Thickness of a film with (100) faces as a handle on the ionisation energy of CsNa2BO3 (Pmmn)

The goal is an ionisation energy of 2.70 eV, within 0.07 eV, for CsNa2BO3 (Pmmn). The setting to adjust is the thickness of a film with (100) faces, and each run uses PBE in GPAW 26.7.0. For this exercise, the available settings are limited to 5.9, 8.8, 11.7 and 14.7 Å.

The search begins at 8.8 Å, which gives 3.97 eV. The value is too high. One run alone does not tell the direction, so we try 5.9 Å next and get 2.75 eV. Since this is within the tolerance, no further runs are needed. In total the search took two runs.